Using PBE in VASP 6.6.1, we calculate the net spin moment per atom of 11 crystals that contain iron, one at a time, until we find one at 0.759 μB within 0.060 μB. Earlier calculations provide the density of states near the Fermi level of every candidate, as listed here.

```json
[
  {"candidate": "FeNi3B2 (Fmm2)", "DOS within 0.2 eV of the Fermi level (states/eV per atom)": 0.8},
  {"candidate": "FeCoB2 (P2_1/m)", "DOS within 0.2 eV of the Fermi level (states/eV per atom)": 0.6},
  {"candidate": "La2ScFeO6 (P-6m2)", "DOS within 0.2 eV of the Fermi level (states/eV per atom)": 0.3},
  {"candidate": "FePtP (P-62m)", "DOS within 0.2 eV of the Fermi level (states/eV per atom)": 0.9},
  {"candidate": "Sc2FeNiO6 (R3)", "DOS within 0.2 eV of the Fermi level (states/eV per atom)": 0.4},
  {"candidate": "FeGe (P6_3/mmc)", "DOS within 0.2 eV of the Fermi level (states/eV per atom)": 1.1},
  {"candidate": "V2MnFe (P4/mmm)", "DOS within 0.2 eV of the Fermi level (states/eV per atom)": 0.9},
  {"candidate": "LuFePt (Imma)", "DOS within 0.2 eV of the Fermi level (states/eV per atom)": 0.7},
  {"candidate": "MnFeSn4 (I422)", "DOS within 0.2 eV of the Fermi level (states/eV per atom)": 0.6},
  {"candidate": "FeCoNi (Imm2)", "DOS within 0.2 eV of the Fermi level (states/eV per atom)": 1.1},
  {"candidate": "Fe2CoCu (Pmmm)", "DOS within 0.2 eV of the Fermi level (states/eV per atom)": 0.9}
]
```

Earlier results show that, for crystals that contain iron, the net spin moment per atom is mostly larger where the density of states near the Fermi level is higher. This is the rule we use to pick candidates.

The search opens with Sc2FeNiO6, whose calculated net spin moment per atom is 0.200 μB. The result is below the target. We therefore move to a higher density of states near the Fermi level and try LuFePt (0.7 states/eV per atom), which gives 0.777 μB. This crystal matches the target of 0.759 μB, so the search ends after two runs.